In this part I wanted to find out at which thickness of a film with (10-10) faces the band gap of InN (wurtzite) reaches 0.31 eV, within 0.02 eV. To answer this I ran calculations with r2SCAN in the unnamed code. I could only run the calculations at 6.2, 9.3, 12.4 and 15.5 Å.

I started at 12.4 Å and got 0.36 eV. The first result was too high. To see which direction would bring it down, I also calculated at 9.3 Å and got 0.48 eV. I had moved in the wrong direction, so my next run was at 15.5 Å, on the other side. The result was 0.30 eV. The result is within the tolerance, which ended the search after three runs.